For Cu6TeSe5 (P3m1), the biaxial strain in the (0001) plane that gives a mean nearest-neighbour distance of 2.4306 Å within 0.0020 Å is determined with PBE, using VASP 6.6.1. No settings other than -2, -1, 0, +1 and +2 % can be used for runs.

The search is started at 0 %, where 2.4211 Å is obtained. The value obtained so far is too low. Since stretching a crystal usually moves its atoms apart, +2 % was run next, and 2.4400 Å was obtained. A linear estimate from the last two runs places the target at about +1.0 %. The run is made at +1 %, the nearest available setting, and gives 2.4299 Å. With this, 2.4306 Å is reached within the tolerance, and no further setting is tried.